### Pressure as a control on the maximum zone-centre phonon frequency without LO shift of CaO (rock salt)

Goal: a maximum zone-centre phonon frequency without LO shift of 273.93 cm⁻¹ for CaO (rock salt), within 3.00 cm⁻¹, by choice of pressure. The runs are done with PBEsol in the unnamed plane-wave code. Only the settings 0, 4, 8 and 12 GPa are available for runs.

At 4 GPa, the first calculation yields 296.60 cm⁻¹. Too high, but a single point does not tell the direction. The second run, at 12 GPa, gives 335.23 cm⁻¹. Fitting a straight line to the last two results puts the target near -0.7 GPa. The run at 0 GPa, the nearest setting, gives 273.31 cm⁻¹. The value is close enough to the target, so the search ends after three runs.